# Finding the pressure for a set volume per atom in NaOH (P2_1)

The search varies the pressure until the volume per atom of NaOH (P2_1) matches 10.26 Å³ within 0.10 Å³, using PBEsol in the unnamed code. Runs are possible at -2, 0, 0.3, 1.5, 3, 7.5 and 10 GPa only.

The search begins at 1.5 GPa, which yields 9.34 Å³.
The value so far is too low. Since pressure lowers the volume per atom, the search moves to -2 GPa, which gives 10.32 Å³.
This meets the target of 10.26 Å³ within the tolerance, so no further run follows.
An interpolation between the runs puts the exact value of 10.26 Å³ near -1.786 GPa.